## The pressure at which In2TeS (Fmmm) reaches a target lattice parameter b

To find where the lattice parameter b of In2TeS (Fmmm) equals 11.166 Å within 0.030 Å, we vary the pressure and calculate each setting with PBEsol in VASP 6.6.1. We compute this quantity only at 0, 1, 2 and 4 GPa.

At 0 GPa, the calculation yields 11.341 Å.

With the current value too high, we turn to 2 GPa, because pressure usually shortens the lattice parameters. This run yields 11.021 Å.

The straight line through the two most recent points crosses the target at roughly 1.1 GPa. Running at 1 GPa, as close as the settings allow, gives 11.164 Å.

This result lies within the tolerance, and the search ends.

We summarize all of these runs below, in the order in which they were made.

```
pressure (GPa)   b (Å)
0               11.341
2               11.021
1               11.164
```